Target: a mean nearest-neighbour distance of 1.7910 Å, within 0.0200 Å, for one of 10 crystals of space group Pmm2. Calculations are done one at a time with PET-OMat-S in UPET 0.3.1. Already available for all candidates is the mean atomic mass:

```
candidate,mean atomic mass (u)
Zn3Ga2Ag3,82
Ga5InSb5P,92
MnCoPdPt,104
Ga4In4Sb5As3,98
In12CuAg2Au,116
TiAl3,32
V2O5,26
CoRu3,91
CsSnIBrCl,99
AlGa3As2P2,56
```

Choice of candidate uses a trend from earlier results: among crystals of space group Pmm2, those with a higher mean atomic mass mostly have a larger mean nearest-neighbour distance.

Beginning with MnCoPdPt gives 2.6686 Å.

Since the value is too high, a crystal with a lower mean atomic mass is chosen next. This is V2O5, with 26 u, and it gives 1.7853 Å.

Close enough to 1.7910 Å, so this crystal is the answer. Stopped after two runs.